For CsInO2 (P6_3/mmc), which pressure gives a lattice parameter a of 3.43 Å? Within 0.01 Å is close enough. Calculations with PBE in SIESTA will tell. Only a fixed set of settings is allowed: 0, 4, 8 and 16 GPa.

The first run is at 0 GPa. It gives 3.48 Å.

The current value is too high. It is known that pressure usually shortens the lattice parameters. This points towards 4 GPa, which gives 3.44 Å. The target is met, so the search finishes.